We seek, among 12 arsenic-doped crystals that contain silicon, a crystal whose substitution energy equals 0.9 eV to within 0.1 eV, calculating the substitution energy of each candidate in turn with VASP using PBEsol. The table below lists the change in volume per atom of each candidate, taken from earlier calculations.

| candidate | crystal structure | defect | change in volume (%) |
|---|---|---|---|
| Si5Ge2 | R3m | As-doped, cell of 42 atoms | 0.3 |
| CaSi2 | R-3m | As-doped, cell of 24 atoms | 0.6 |
| NiSi2 | Immm | As-doped, +2% biaxial strain in the (110) plane, cell of 24 atoms | 1.0 |
| Li2MgSi | P-43m | As-doped, cell of 32 atoms | 0.6 |
| HfPtSi2 | Pmn2_1 | As-doped, cell of 32 atoms | 1.3 |
| CoNi3Si2 | Pmc2_1 | As-doped, cell of 24 atoms | 1.3 |
| SrAuSi3 | I4mm | As-doped, cell of 25 atoms | 1.3 |
| PtSi | Pnma | As-doped, cell of 32 atoms | 1.1 |
| GeSiC2 | P-4m2 | As-doped, cell of 32 atoms | 4.6 |
| Al2Fe3Si3 | P-1 | As-doped, cell of 32 atoms | 1.0 |
| TiSiC2 | P3m1 | As-doped, cell of 48 atoms | 2.9 |
| LaCu2Si2 | I4/mmm | As-doped, cell of 25 atoms | 0.6 |

Among arsenic-doped crystals that contain silicon, earlier results indicate that a larger change in volume per atom mostly goes together with a higher substitution energy, which served as a guide in selecting the next candidate.

The search starts with As-doped LaCu2Si2, for which the calculation gives -0.3 eV. As the result falls short of the target, the search turns to a crystal with a larger change in volume per atom, namely As-doped HfPtSi2 (1.3 %), and obtains 0.9 eV. This crystal is therefore the one that was sought, and the search ended there.